## NiCu7 (C2/m): biaxial strain in the (001) plane required for a target density

Search over the biaxial strain in the (001) plane for NiCu7 (C2/m), target density 8.802 g/cm³, tolerance 0.030 g/cm³. Method EAM, program LAMMPS. Available settings for the runs: -1.2, 0, +1.2 and +2.4 %. No other values can be run.

At +2.4 % the first run gives 8.620 g/cm³. With the value too low, +1.2 % is taken next, since stretching a crystal usually lowers its density. Obtained: 8.745 g/cm³. Not yet far enough. Continuing in the same direction to -1.2 % gives 9.024 g/cm³. The results at -1.2 % and +1.2 % enclose the target. At 0 %, in between, the value is 8.880 g/cm³. Search ended without a match. The results for 0 % and +1.2 %, which are neighbouring settings, lie on either side of 8.802 g/cm³, both outside tolerance. +1.2 % is closest at 8.745 g/cm³. Interpolated setting for the target: about +0.7 %.